Using rev-vdW-DF2 in CP2K, we search for the strain along [11-20] under uniaxial stress at which the mean nearest-neighbour distance of BN (P6_3/mmc) equals 1.4441 Å, give or take 0.0010 Å. Calculations are available only at -3, -2, -1 and 0 %, so the answer has to be one of these settings.

A first calculation at −3 % yields 1.4281 Å.
The value so far is too low. Since stretching a crystal usually moves its atoms apart, the next setting to try is −1 %, which gives 1.4438 Å.
This lies within the tolerance, so 1.4441 Å counts as reached after two runs in total.